Among 8 crystals with the half-Heusler structure, a crystal with a formation energy of −0.22 eV/atom, within 0.03 eV/atom, is sought. Each candidate is calculated in turn with LDA using the unnamed code. Previously calculated values of mean nearest-neighbour distance are as follows.

```
candidate  mean nearest-neighbour distance (Å)
NiSiAs                                  2.4164
CuGeAs                                  2.5388
PtGeAs                                  2.5976
ScPdSn                                  2.7110
GaNiAs                                  2.4292
ThPdSn                                  2.8857
PdGeAs                                  2.5888
NiGeAs                                  2.4631
```

Among crystals with the half-Heusler structure, those with a larger mean nearest-neighbour distance have mostly had a lower formation energy in earlier results, and the search uses this as a guide.

First, PtGeAs is calculated. Its formation energy is −0.28 eV/atom. The result is too low. The next candidate, PdGeAs, has a smaller mean nearest-neighbour distance (2.5888 Å) and gives −0.22 eV/atom. The result agrees with the target of −0.22 eV/atom within the tolerance. The search ends with this crystal.